The question is which of 11 crystals that contain tin has an effective electron mass of 0.100 mₑ, within 0.020 mₑ. We calculate the effective electron mass for one candidate at a time, with PBE in CP2K.

Previous calculations provide the minimum direct gap of all candidates, and we summarise them in the table that follows.

| candidate | minimum direct gap (eV) |
|---|---|
| ZrHf2SnO8 (Amm2) | 3.0 |
| HfSiSn2O8 (C2/m) | 2.0 |
| Cd2SiSnN4 (Pc) | 0.7 |
| SnCN2 (R-3m) | 1.7 |
| SiGeSnS6 (P2) | 0.8 |
| ZnCdSn2O6 (Cm) | 1.0 |
| Zn5SnSe3S3 (P3m1) | 1.0 |
| GeSn2N4 (I-42d) | 0.5 |
| SiSnCO6 (P2) | 2.5 |
| HfGe2SnO8 (Cmmm) | 1.3 |
| ZnHgSn2O6 (R3) | 0.5 |

Among crystals that contain tin, a larger minimum direct gap mostly goes with a larger effective electron mass, as earlier results show. We use this to choose which candidate to calculate.

Run 1: ZrHf2SnO8, which gives 0.635 mₑ.

That is too high, so a crystal with a smaller minimum direct gap is next: HfGe2SnO8, with a minimum direct gap of 1.3 eV. It gives 0.247 mₑ.

From a linear estimate through the two most recent results, the target should lie at a minimum direct gap of about 0.7 eV. The next candidate is Cd2SiSnN4, with 0.7 eV, and it gives 0.138 mₑ.

We are above the target and go to a smaller minimum direct gap: the calculation for GeSn2N4, with a minimum direct gap of 0.5 eV, yields 0.099 mₑ.

That meets the target of 0.100 mₑ, so the search stops with this crystal.